Finding the volume per atom at which Ca (fcc) has the desired pressure

This search concerns Ca (fcc): which volume per atom brings its pressure to 2.5 GPa, within 0.2 GPa? Each run is a calculation with BLYP in VASP. Only the settings 37.443, 39.145, 40.847, 42.549, 43.632, 44.252, 45.953 and 47.655 Å³ are available for runs.

The search begins at 43.632 Å³, with a result of −0.4 GPa. It is known that a smaller volume means a higher pressure. With the current value too low, this points to 39.145 Å³ as the next setting, which gives 1.6 GPa. By a linear estimate from the last two runs, the target lies near 37.13 Å³. The closest available setting, 37.443 Å³, gives 2.6 GPa. This agrees with the target of 2.5 GPa within the tolerance. The search stops.